### How I found the pressure for a chosen lattice parameter c in HfNiSi2 (Pmma)

I searched for the pressure at which the lattice parameter c of HfNiSi2 (Pmma) comes to 4.5279 Å, with a tolerance of 0.0100 Å, running PBE in GPAW. The only settings I can do runs at are 0, 3, 6 and 12 GPa.

My first run was at 0 GPa, which gives 4.7787 Å.

At this point the value is too high. Since pressure usually shortens the lattice parameters, I moved to 6 GPa, which gave 4.6493 Å.

A linear estimate from the last two runs gives roughly 11.6 GPa, so the next run was at 12 GPa, the closest I can do, with 4.5233 Å.

Since this is within the tolerance, I ended the search here.